### Search among crystals of three elements for a target minimum direct gap

Among 10 crystals of three elements, one with a minimum direct gap of 2.48 eV, within 0.09 eV, is sought. The minimum direct gap is calculated for one candidate after another with PBE in VASP 6.6.1.

Values of the formation energy, obtained in earlier calculations, are given for each candidate in the following table.

| candidate | structure | formation energy (eV/atom) |
|---|---|---|
| ZrTiO4 | I-4m2 | -3.23 |
| KBS2 | R3m | -0.22 |
| LuAlO3 | P-3m1 | -2.95 |
| Sr2SnS4 | Ama2 | -1.40 |
| Mg3Zn2O5 | I4/mmm | -2.15 |
| Ga6AsP5 | P3m1 | -0.39 |
| YTaO4 | P2/c | -3.29 |
| SrSc2Si2 | P4mm | -0.32 |
| InBN2 | R-3m | 0.93 |
| Sc3InN4 | P2_1/m | -1.33 |

The choice is guided by earlier results for crystals of three elements, in which those with a higher formation energy mostly have a smaller minimum direct gap.

1. The first candidate is Ga6AsP5, for which a minimum direct gap of 0.93 eV is obtained.
2. The result falls short of the target, and a candidate with a lower formation energy is therefore chosen, namely Mg3Zn2O5 (-2.15 eV/atom). It yields 2.85 eV.
3. The last two results, joined by a straight line, suggest a formation energy of about -1.81 eV/atom. Among those left, Sr2SnS4 (-1.40 eV/atom) is closest, and it gives 2.49 eV.

This crystal matches the target of 2.48 eV, and the search is stopped.